This search aimed to find the biaxial strain in the (0001) plane that brings the maximum atomic spin moment of VSn4SeS9 (P3m1) to 1.200 μB, within 0.010 μB. All runs used PBEsol in GPAW 26.7.0. We did not relax the structures again. They had been relaxed earlier with PBE+D3(BJ). Calculations could be set up at -2.4, -1.2, 0, +1.2 and +2.4 % and at no other settings.

The first run, at +1.2 %, gave 1.263 μB.

Too high. With only one point the direction was unclear, so we ran a second calculation at -1.2 %, which gave 1.155 μB.

Drawing a straight line through the last two results put the target near -0.2 %. The closest setting we could use was 0 %. It gave 1.202 μB.

With that, the target was met and the search was closed.